Dependence of the Debye temperature of Mg2Ge (antifluorite) on pressure

At which pressure does the Debye temperature of Mg2Ge (antifluorite) come to 438 K, within 1 K? The question is addressed by calculations with PBE, carried out in VASP 6.6.1. Runs can be carried out at 0, 1.5, 3 and 4.5 GPa, and at no other settings.

The search begins at 3 GPa, where the result is 461 K. This is above the target, and a single run does not show in which direction to move, so a second run is made at 4.5 GPa. It gives 463 K. Since the last step moved away from the target, the search turns to the other side, to 1.5 GPa, which gives 450 K. According to a linear estimate from the last two runs, the target lies at about −1.3 GPa. A run at the nearest available setting, 0 GPa, gives 438 K. Since the target of 438 K is met within the tolerance, the search stops here.